Matching a target ionisation energy within films with (111) faces

The search looks among 9 films with (111) faces for one with an ionisation energy of 7.213 eV, to within 0.100 eV. Candidates are calculated one after the other with PBEsol in GPAW. All structures used here had previously been relaxed with PBE.

The following values of band gap come from earlier calculations on the candidates.

| candidate | crystal structure | film | band gap (eV) |
|---|---|---|---|
| Cs2PbCl6(111) | Fm-3m | 18.8 Å | 1.5 |
| Rb2SnBr6(111) | Fm-3m | 19.1 Å | 1.3 |
| Ca2BrF3(111) | – | 13 Å, Br at the surface | 4.2 |
| Si(111) | diamond | 9.5 Å, H-capped | 1.1 |
| CdF2(111) | fluorite | 12.7 Å | 2.9 |
| TeS3(111) | Im-3m | 9.6 Å | 0.2 |
| Cu2O(111) | Pn-3m | 7.5 Å | 0.5 |
| Rb2TiCl6(111) | Fm-3m | 17.7 Å | 2.2 |
| CaF2(111) | – | 13 Å, F at the surface | 6.6 |

In earlier results for films with (111) faces, band gap and ionisation energy have mostly risen together, a larger band gap going with a higher ionisation energy. This helps decide which candidate to try.

1. First, CdF2(111) is calculated. Its ionisation energy is 8.301 eV.
2. That is too high, so a crystal with a smaller band gap comes next: Rb2SnBr6(111), whose band gap is 1.3 eV. It gives 6.267 eV.
3. By a linear estimate from the last two results, the target lies near a band gap of 2.0 eV. The closest remaining candidate is Rb2TiCl6(111) (2.2 eV), which gives 6.700 eV.

The search ended without a match. Judging by the results so far and the rule that guided the search, the wanted crystal should have a band gap between 2.2 eV and 2.9 eV, but none of the untried candidates falls in that range. The closest result was that of Rb2TiCl6(111), at 6.700 eV.